# Matching a required surface energy within a set of films with (10-10) faces

Which of 11 films with (10-10) faces reaches a surface energy of 2.67 J/m² within 0.10 J/m²? I address this with PBE calculations in VASP, one candidate after another.

The table gives the mean nearest-neighbour distance of every candidate, as obtained in earlier calculations.

| candidate | crystal structure | film | mean nearest-neighbour distance (Å) |
|---|---|---|---|
| TiMoN2(10-10) | P-3m1 | 9.9 Å | 2.090 |
| VMoN2(10-10) | P-3m1 | 7.3 Å | 2.033 |
| Rb2SnF6(10-10) | P-3m1 | 10.7 Å | 2.211 |
| MgAl(10-10) | R-3m | 6.2 Å | 2.864 |
| InN(10-10) | wurtzite | 6.2 Å | 2.092 |
| Pt2B(10-10) | P6_3/mmc | 10.2 Å | 2.150 |
| PtSb(10-10) | NiAs type | 11.0 Å | 2.748 |
| ZnTe(10-10) | wurtzite | 3.8 Å | 2.606 |
| Zn2SeS(10-10) | P6_3mc | 3.4 Å | 2.298 |
| NiRu(10-10) | R-3m | 3.8 Å | 2.475 |
| TaNbC2(10-10) | R-3m | 5.5 Å | 2.051 |

Among films with (10-10) faces, a larger mean nearest-neighbour distance has mostly gone with a lower surface energy in earlier results, and I rely on this to choose among the candidates.

A first calculation for ZnTe(10-10) yields 0.18 J/m². The value lies below the target, so I select TaNbC2(10-10), with a smaller mean nearest-neighbour distance of 2.051 Å. I find 3.16 J/m². Drawing a straight line through the two most recent results, I place the target at a mean nearest-neighbour distance of about 2.142 Å. Among those left, Pt2B(10-10) (2.150 Å) lies nearest and gives 1.11 J/m². From a linear estimate based on the last two results, I expect the target near a mean nearest-neighbour distance of 2.075 Å. The nearest remaining candidate is TiMoN2(10-10), at 2.090 Å, which yields 1.85 J/m². I conclude the search after four runs without finding the wanted crystal. The search rule, together with the computed values, places the required mean nearest-neighbour distance between 2.051 Å and 2.090 Å, and none of the candidates not yet tried lies there. Of all results, the value for TaNbC2(10-10), 3.16 J/m², came closest.